## Which share of Mg replaced by Zn brings MgO (rock salt) to the wanted lattice parameter a?

This report tracks a search: we vary the share of Mg replaced by Zn for MgO (rock salt) until its lattice parameter a reaches 4.2331 Å within 0.0030 Å, calculating with SCAN in GPAW. At present the workflow accepts just the settings 0, 25, 50, 75 and 100 %.

We start at 100 % and get 4.2604 Å. At the outermost setting the first run gives a value that is too high. The remaining candidates all lie on one side, and the next run, with 75 %, gives 4.2485 Å. A linear estimate from the last two runs puts the target near 43 %. We run the nearest available setting, 50 %, and get 4.2351 Å. That meets the tolerance, and the search for 4.2331 Å ends here.

The table below lists all runs described above, in the order in which we made them.

| share replaced (%) | a (Å) |
|---|---|
| 100 | 4.2604 |
| 75 | 4.2485 |
| 50 | 4.2351 |